A crystal with the wanted Young's modulus among crystals that contain gallium

The aim is to find, among 11 crystals that contain gallium, one with a Young's modulus of 97 GPa, within 4 GPa. We calculate the Young's modulus for one candidate at a time with SevenNet-0 in SevenNet 0.13.0. Earlier calculations give the volume per atom of each candidate, listed below.

| candidate | volume per atom (Å³) |
|---|---|
| GaInCu2O4 (P-3m1) | 12.792 |
| AlGaInSb3 (P3m1) | 32.203 |
| GaCo3Cu4 (P3m1) | 12.060 |
| AlGaIn3P5 (Imm2) | 24.020 |
| GaInSe3 (P6_3/mmc) | 25.807 |
| ScGaAu2Se4 (P-3m1) | 26.220 |
| ScAlGa6O12 (P1) | 11.076 |
| Ga5Sb2AsP2 (Cm) | 24.478 |
| Al2GaBAs3N (Amm2) | 17.556 |
| LuGaAg2O4 (C2/m) | 14.228 |
| AlGaCu2O4 (Pnnm) | 10.788 |

Since earlier results for crystals that contain gallium show a larger volume per atom mostly going with a lower Young's modulus, the search follows that pattern when choosing candidates.

We start with GaInSe3, which gives 34 GPa. Too low. We move to a smaller volume per atom and try GaInCu2O4 (12.792 Å³), which gives 87 GPa. Since that is too low, we pick AlGaCu2O4, whose volume per atom is smaller at 10.788 Å³. Its result is 154 GPa. The last two results, joined by a straight line, point to a volume per atom near 12.493 Å³. Of the remaining crystals, GaCo3Cu4 fits best (12.060 Å³). Its result is 95 GPa. This is the crystal the search was after, found after four runs.